The task is to pick out, from 11 sheets that contain selenium, a crystal whose effective hole mass is 0.59 mₑ within 0.03 mₑ. Each candidate is calculated in turn with PBE+D3(BJ), using GPAW 26.7.0.

We already have the band gap of each candidate from earlier calculations. I have listed them here:

```
candidate,form,band gap (eV)
Hf2SeS3,single layer,0.83
Hf4Se5S3,single layer,0.62
AgSbP2Se6,single layer,1.31
Sn4Se5S3,2 layers,0.75
ZrHf3Se3S5,2 layers,0.56
MoSe2,3 layers,0.91
YInSe2S,2 layers,0.90
ScSb3Te4Se2,2 layers,0.30
Sn5Se7S3,single layer,0.85
In4TeSeS2,single layer,1.37
ZrSeS,5 layers,0.43
```

In earlier results for sheets that contain selenium, the ones with a larger band gap were mostly also the ones with a larger effective hole mass, and that guided the order of the search. I started with ZrHf3Se3S5, which gave 0.20 mₑ. The value is too low, so the next choice was MoSe2, whose band gap is larger at 0.91 eV. It came out at 0.95 mₑ. A linear estimate from the last two results points to a band gap of about 0.74 eV. I took Sn4Se5S3, the nearest of those left with 0.75 eV, and got 0.32 mₑ. A straight line through the last two results puts the target at a band gap of about 0.82 eV. Of the candidates left, Hf2SeS3 comes nearest, at 0.83 eV, and it gave 0.22 mₑ. Against the rule of thumb, Hf2SeS3 took the result further from the target. So the band gap is only part of the picture, and the search continues. Since the result is below the target, I moved to a larger band gap and took YInSe2S (0.90 eV), which gave 0.58 mₑ. That matches the target of 0.59 mₑ within the tolerance, so this is the crystal I was looking for. It took five runs to find it.